Finding a crystal with a chosen substitution energy among arsenic-doped crystals

Among 10 arsenic-doped crystals, we want one whose substitution energy comes to 5.28 eV, within 0.20 eV. The calculations use r2SCAN+SOC in the unnamed code, one candidate at a time.

Each candidate's distance to the site's neighbours is known from earlier calculations, as shown in this table:

| candidate | crystal structure | defect | mean distance to neighbours (Å) |
|---|---|---|---|
| Ti6SiGe2 | P-62m | As-doped, cell of 54 atoms | 2.5905 |
| PaSO | half-Heusler | As-doped, cell of 24 atoms | 2.7472 |
| V3Ge | Pm-3n | As-doped, cell of 32 atoms | 2.6391 |
| BN | wurtzite | As-doped, cell of 72 atoms | 1.9096 |
| Nb5Si3 | P6_3/mcm | As-doped, cell of 32 atoms | 2.8278 |
| BiVO4 | I4_1/a | As-doped, cell of 24 atoms | 2.5271 |
| Nb3Si | Pm-3n | As-doped, cell of 32 atoms | 2.8728 |
| CuAg2PSe4 | I-4 | As-doped, cell of 40 atoms | 2.3879 |
| FeSi | CsCl type | As-doped, cell of 32 atoms | 2.3915 |
| Ir | fcc | As-doped, cell of 36 atoms | 2.7386 |

For arsenic-doped crystals, a larger distance to the site's neighbours mostly goes with a lower substitution energy, as earlier results show. That helps us decide which candidate to try.

We start with As-doped Ti6SiGe2. Its substitution energy comes out as −0.72 eV. To bring the value up, we go to a crystal with a smaller distance to the site's neighbours: As-doped CuAg2PSe4, at 2.3879 Å. This gives 0.26 eV. We are below the target, which points to a smaller distance to the site's neighbours. The next candidate is As-doped BN, with a distance to the site's neighbours of 1.9096 Å, and it gives 12.61 eV. This search ends without finding the crystal we wanted. According to the results so far and the rule we used to choose candidates, its distance to the site's neighbours should lie between 1.9096 Å and 2.3879 Å. None of the untried candidates has a distance to the site's neighbours in that range. Over all three runs, the closest result was the one for As-doped CuAg2PSe4, at 0.26 eV.